Using MACE-MPA-0 in MACE 0.3.16, we work through 11 crystals that contain tungsten, one at a time, in search of a formation energy of 0.45 eV/atom within 0.02 eV/atom. The table below collects the volume per atom of every candidate from earlier calculations.

```
candidate   structure  volume per atom (Å³)
Al5NiW2        P4/mmm                 14.26
NbW3       Cu3Au type                 17.35
Co3Pt2W5       P4/mmm                 14.07
TiCu2W         P4/mmm                 14.28
W2Mo3N5         P-6m2                  9.90
W2Mo             Fmmm                 15.91
TaWC2            R-3m                 10.80
Cr2WMoN4         P3m1                  9.29
PdWMoSi3         Amm2                 14.01
Al2NiW        Heusler                 13.48
Hf2W3N5        I4/mmm                 11.14
```

The choice follows a trend from earlier results for crystals that contain tungsten: where the volume per atom is larger, the formation energy is mostly higher as well. For the first candidate, TaWC2, the calculation yields −0.21 eV/atom. The result is too low. A larger volume per atom points to W2Mo, with 15.91 Å³, and the calculation gives 0.00 eV/atom. To bring the result up, we take a crystal with a larger volume per atom, namely NbW3 at 17.35 Å³. Its result is 0.44 eV/atom. With this value within the tolerance, the search has found its crystal after three runs.